Among 12 indium-doped crystals, we look for a change in volume per atom of 2.014 %, within 0.070 %. The change in volume per atom of each candidate is calculated in turn, with r2SCAN in VASP 6.6.1.

From earlier calculations we already know the distance to the site's neighbours of every candidate. These values are collected in the following table.

| candidate | crystal structure | defect | mean distance to neighbours (Å) |
|---|---|---|---|
| NiSi2 | fluorite | In-doped, cell of 24 atoms | 2.462 |
| Mg3ZnGe2O8 | R-3m | In-doped, cell of 28 atoms | 2.028 |
| ZnBeSi2As4 | I-4 | In-doped, cell of 32 atoms | 2.581 |
| SnPb3S4 | Cmmm | In-doped, cell of 32 atoms | 2.948 |
| MgZnSe2 | R-3m | In-doped, cell of 28 atoms | 2.770 |
| GeSb2Te4 | R-3m | In-doped, cell of 28 atoms | 3.017 |
| Si3Ge | Pm | In-doped, cell of 24 atoms | 2.536 |
| ZrHfO4 | Pban | In-doped, cell of 24 atoms | 2.113 |
| HfZn2SnO6 | R3 | In-doped, cell of 40 atoms | 2.115 |
| Cd5Te3Se2 | R3m | In-doped, cell of 30 atoms | 2.881 |
| Zn2SeS | P3m1 | In-doped, cell of 36 atoms | 2.658 |
| MgGa2SiN4 | I-42m | In-doped, cell of 40 atoms | 2.118 |

For indium-doped crystals, earlier results give a useful rule: the distance to the site's neighbours and the change in volume per atom mostly move in opposite directions, so a larger distance to the site's neighbours points to a smaller change in volume per atom. We let this guide the search.

The search starts at In-doped ZnBeSi2As4, and the change in volume per atom we obtain is 1.466 %. The result is below the target, so the next candidate should have a smaller distance to the site's neighbours. We take In-doped NiSi2, whose distance to the site's neighbours is 2.462 Å, and get 2.637 %. A straight line through the last two results puts the target at a distance to the site's neighbours of about 2.525 Å. Of the candidates left, In-doped Si3Ge comes nearest, with 2.536 Å, and it gives 1.984 %. This result agrees with 2.014 % within the tolerance, and the search ends with this crystal after three runs.